## Finding the pressure at which VGaO4 (Cmmm) reaches the wanted lattice parameter b

The task is to find the pressure at which VGaO4 (Cmmm) has a lattice parameter b of 6.52 Å, within 0.01 Å. I use PBE calculations in VASP for it. I can run the calculations at 0, 5, 10 and 15 GPa and at no other settings.

The first run, at 0 GPa, gives 6.71 Å. At this point the result is too high, and pressure usually shortens the lattice parameters. That points to 10 GPa, and the run there gives 6.51 Å. That is within the tolerance, and the search stops here. By interpolation between the runs, the value would be exactly 6.52 Å at about 9.50 GPa.